TaMo5 (P2/m): strain along [010] under uniaxial stress required for a given density

This report covers a search for the strain along [010] under uniaxial stress that gives TaMo5 (P2/m) a density of 11.78 g/cm³ within 0.01 g/cm³, based on LDA calculations in VASP. Runs can only be made at the following settings: -1.5, 0, +1.5 and +3 %.

The initial calculation is made at 0 % and returns 11.84 g/cm³.

The result so far is too high, and stretching a crystal usually lowers its density. On that basis the search continues with +1.5 %, which returns 11.78 g/cm³. This agrees with the target within tolerance, which ends the search.